For MgGeO3 (R32) we search for the biaxial strain in the (0001) plane that gives a band gap of 3.242 eV within 0.030 eV. Each run is a PBEsol calculation in VASP 6.6.1. Only -2.4, -1.2, 0, +1.2 and +2.4 % are available as settings for a run.

At 0 % the result is 2.977 eV. Below target. To learn which way the value moves, we run at +1.2 % as well and obtain 2.798 eV. Going the other way this time, we run at -1.2 % and obtain 3.132 eV. Drawing a straight line through the last two points puts the target near -2.0 %. So we go to -2.4 %, which gives 3.256 eV. The result lies within the tolerance, and we stop the search at this point.

For reference, here are all the runs from this entry, in the order they were done.

| strain (%) | band gap (eV) |
|---|---|
| 0 | 2.977 |
| 1.2 | 2.798 |
| -1.2 | 3.132 |
| -2.4 | 3.256 |